### Finding the pressure that gives Ge2TeSe (P4/mmm) a chosen lattice parameter c

The aim is to find the pressure giving Ge2TeSe (P4/mmm) a lattice parameter c of 5.8059 Å, accurate to 0.0030 Å. Each run is a PET-MAD-S 1.6 calculation in UPET. Only the settings 0, 0.5, 1, 1.5 and 2 GPa are available for runs.

We start at 0 GPa, which gives 5.8295 Å. The current value is too high. It is known that pressure usually shortens the lattice parameters, so 1 GPa is the sensible next step. The run at 1 GPa gives 5.7955 Å. A linear estimate from the last two runs gives about 0.69 GPa. The nearest setting we can use is 0.5 GPa, and it yields 5.8124 Å. No setting meets the tolerance. The target of 5.8059 Å lies between the results for 0.5 GPa and 1 GPa, which are neighbours among the available settings, but neither is close enough. The nearer of the two is 0.5 GPa, at 5.8124 Å. A straight line between the two results reaches the target at about 0.69 GPa.

The runs mentioned on this page are tabulated below in the sequence they were done.

\begin{tabular}{lr}
\hline
pressure (GPa) & c (Å) \\
\hline
0 & 5.8295 \\
1 & 5.7955 \\
0.5 & 5.8124 \\
\hline
\end{tabular}